**Screening crystals that contain fluorine for a particular effective electron mass**

Calculations with PBE+D4 in CP2K 2026.2 are used to identify which of 9 crystals that contain fluorine reaches an effective electron mass of 0.414 mₑ, within 0.020 mₑ. The candidates are treated one at a time.

Each candidate's minimum direct gap is known from earlier work of this kind and is shown in the following table.

| candidate | structure | minimum direct gap (eV) |
|---|---|---|
| Na4SrTe2F2 | P4/mmm | 0.729 |
| Na4SrSe2F2 | P4/mmm | 1.368 |
| K4LiInF8 | C2/m | 3.908 |
| K4LiAlF8 | C2/m | 5.825 |
| K4LiGaF8 | C2/m | 4.671 |
| RbF | rock salt | 5.531 |
| SrZnPF | P4/nmm | 0.883 |
| SrZnAsF | P4/nmm | 0.722 |
| SrZnNF | P4/nmm | 1.274 |

In crystals that contain fluorine, as earlier calculations show, a larger minimum direct gap mostly coincides with a larger effective electron mass. The search takes this tendency as its guide.

For K4LiAlF8, the first crystal examined, the result is 0.612 mₑ.

Too high, then. Moving to a smaller minimum direct gap leads to K4LiInF8 (3.908 eV), for which the calculation returns 0.911 mₑ.

Contrary to expectation, K4LiInF8 lies further from the target. The minimum direct gap alone does not decide the outcome, and the search goes on. Since the value is too high, the next candidate should have a smaller minimum direct gap. SrZnAsF, with 0.722 eV, gives 0.221 mₑ.

A linear estimate from the last two results gives a minimum direct gap of about 1.613 eV. Na4SrSe2F2 is nearest among those left. Its minimum direct gap is 1.368 eV, and it gives 0.421 mₑ.

Na4SrSe2F2, with 0.421 mₑ, is the crystal sought, found after four runs.